This section describes a search for the share of Y replaced by Sc that brings the lattice parameter c of Y4ZrHfO10 (Amm2) to 10.724 Å, with a tolerance of 0.040 Å. All runs use PBE in VASP. Only the settings 0, 25, 50, 75 and 100 % are available for runs.

At 25 %, a value of 11.058 Å is obtained in the first run. As the value exceeds the target and the direction of change is not yet known, a further run at 75 % is carried out. It yields 10.700 Å. This is within the tolerance around the target of 10.724 Å, and the search is ended after two runs.